## Search over biaxial strain in the (001) plane for a set density in RbAu (CsCl type)

Target: a density of 6.331 g/cm³ for RbAu (CsCl type), within 0.010 g/cm³. The setting varied is biaxial strain in the (001) plane, and each run uses PBE in the unnamed plane-wave code. No settings other than 0, +0.75, +1.5 and +2.25 % are available for calculation.

The search starts at 0 %, which gives 6.357 g/cm³.

Current value: too high. As stretching a crystal usually lowers its density, the search turns to +0.75 %, which returns 6.293 g/cm³.

The target of 6.331 g/cm³ sits between the results for 0 % and +0.75 %, two neighbouring settings, and neither is close enough. 0 % gives the nearer value, 6.357 g/cm³. A linear fit between the two suggests about +0.30 %.